The question here is at which pressure the band gap of LiTaO3 (R-3c) reaches 3.374 eV, within 0.007 eV. We answer it with PBEsol calculations in Quantum ESPRESSO. The settings we can run are 0, 4, 8, 12 and 16 GPa, and those are the only ones available to us.

We begin at 0 GPa, which gives 3.286 eV. Since the first run sat at one end of the range and its value was already too low, there is only one direction left to go. So we move to 8 GPa, which gives 3.373 eV. Close enough, so no further runs are needed.